Which of 12 crystals that contain phosphorus has a formation energy of -0.261 eV/atom, within 0.010 eV/atom? This is answered by calculating the formation energy of one candidate at a time, with PBE in the unnamed code.

The following table shows the mean atomic mass of all candidates, known in advance.

\begin{tabular}{lr}
\hline
candidate & mean atomic mass (u) \\
\hline
AlGa3SbAsP2 (Pm) & 61.8 \\
Ga5AsP4 (Imm2) & 54.7 \\
CsAu3PCl (P3m1) & 131.7 \\
Al2Ga8Sb6As3P (P1) & 79.9 \\
Al2GaP3 (Cm) & 36.1 \\
Cu4Sn4AsP3 (P-43m) & 74.7 \\
In2AsP (R3m) & 83.9 \\
Ga7Sb3AsP3 (R3) & 72.9 \\
ScPS4 (I-4) & 34.0 \\
Al2AsP (R3m) & 40.0 \\
Al2Ga8Sb6AsP3 (P1) & 75.5 \\
AlGaPN (P3m1) & 35.4 \\
\hline
\end{tabular}

Among crystals that contain phosphorus, earlier results suggest that a higher mean atomic mass mostly goes with a higher formation energy. The search uses this to choose the next candidate. The search begins with Al2Ga8Sb6AsP3, which gives -0.236 eV/atom. The last result is too high, so a crystal with a lower mean atomic mass is next: Cu4Sn4AsP3, whose mean atomic mass is 74.7 u. It gives 0.288 eV/atom. Contrary to the rule of thumb, Cu4Sn4AsP3 moved the result away from the target. The mean atomic mass alone does not decide the outcome, and the search goes on. To bring the result down, the search picks a crystal with a lower mean atomic mass: AlGaPN (35.4 u). It gives -0.417 eV/atom. By a linear estimate from the last two results, the target corresponds to a mean atomic mass near 44.1 u. The closest remaining candidate is Al2AsP (40.0 u), which yields -0.555 eV/atom. The result for Al2AsP moved away from the target, against the rule of thumb. So the mean atomic mass is not all that counts, and the search continues. To bring the result up, the search picks a crystal with a higher mean atomic mass: Ga7Sb3AsP3 (72.9 u). It gives -0.265 eV/atom. The search stops here, since this crystal is the one that was looked for.